Among 12 crystals that contain caesium, one with a band gap of 2.0 eV, within 0.1 eV, is sought. Calculations use PBEsol in PySCF, one candidate per run. Structural relaxation was done separately, with PBE, before these runs. The table gives the known mean atomic mass of every candidate.

```
candidate                   mean atomic mass (u)
Cs2KScH6 (Fm-3m)                            35.6
CsPbCl3 (cubic perovskite)                  89.3
CsPbF3 (cubic perovskite)                   79.4
Cs2InTlCl6 (R3m)                            79.8
Cs2ZrCl6 (Fm-3m)                            63.3
CsPbBr3 (cubic perovskite)                 116.0
Cs2Cd2Br3Cl3 (P-6m2)                        83.7
Cs2HfCl6 (Fm-3m)                            73.0
CsNbO3 (Amm2)                               54.8
Cs2PtCl6 (Fm-3m)                            74.8
CsGeI2Br (Pmmm)                            107.8
CsTlCl3 (Fm-3m)                             88.7
```

Among crystals that contain caesium, a higher mean atomic mass has mostly gone with a smaller band gap in earlier results. The search uses this to choose candidates. CsPbBr3 is calculated first and gives 1.8 eV. CsGeI2Br follows, chosen for its lower mean atomic mass of 107.8 u. Result: 1.6 eV. CsGeI2Br does not follow the rule of thumb. Its result moved away from the target, so mean atomic mass alone does not decide. To raise the value, CsPbCl3 (mean atomic mass 89.3 u, so lower) is tried: 2.0 eV. That meets the target within the tolerance. This crystal is the one sought, and the search ends here.